This section searches 8 crystals that contain selenium for one with an effective electron mass of 0.415 mₑ within 0.010 mₑ. Each candidate's effective electron mass is calculated in turn with r2SCAN+D4, using VASP 6.6.1. Prior to these calculations, all structures had been relaxed using PBE.

The candidates and their band gap, as obtained in earlier calculations, are tabulated below.

```
candidate             band gap (eV)
Na2LiGa3Se3S3 (P31m)          1.310
Mg4Te2SeS (P4mm)              1.522
Ba3Se2S (P-6m2)               2.406
Mg3Se2S (P-6m2)               2.370
Na2Li2Se3O (P3m1)             0.446
Sr3Se2S (P-6m2)               2.581
Na2Li2TeSe3 (P3m1)            0.368
NaLi2Ga3Se3S3 (P31m)          1.238
```

In earlier work on crystals that contain selenium, those with a larger band gap were mostly found to have a larger effective electron mass. Candidates are picked with this in mind. First to be calculated is Ba3Se2S, with an effective electron mass of 0.638 mₑ. The result lies above the target. The next choice, NaLi2Ga3Se3S3, has a smaller band gap of 1.238 eV and gives 0.422 mₑ. This meets the target of 0.415 mₑ to within tolerance, and the search among the crystals ends.